Calculations with PBE in VASP are used to find the share of Al replaced by Ga that brings the volume per atom of Al2AsP (P-4m2) to 22.221 Å³, within 0.004 Å³. Calculations are available only at the following settings: 0, 25, 50, 75 and 100 %.

The search begins at 100 %, with a result of 22.234 Å³. Because the first setting lay at the limit of the range and the value came out too high, only one side is left to search. The run at 50 % gives 22.202 Å³. By a linear estimate, the target lies at about 80 %. The next run uses the nearest available setting, 75 %, and gives 22.220 Å³. The target of 22.221 Å³ is thus met within the tolerance, and the search stops here.